Finding the biaxial strain in the (001) plane that gives KNi2Se2 (I4/mmm) a set mean nearest-neighbour distance

The question is which biaxial strain in the (001) plane brings the mean nearest-neighbour distance of KNi2Se2 (I4/mmm) to 2.5332 Å, within 0.0009 Å. Each run uses PBEsol in SIESTA 5.4.2. Only the settings -2, -1, 0, +1 and +2 % are available for runs.

A first calculation at 0 % yields 2.5366 Å. The current value is too high. As stretching a crystal usually moves its atoms apart, the search steps to −1 % and obtains 2.5329 Å. That meets the target: at −1 %, the result is 2.5329 Å, against 2.5332 Å, after two runs.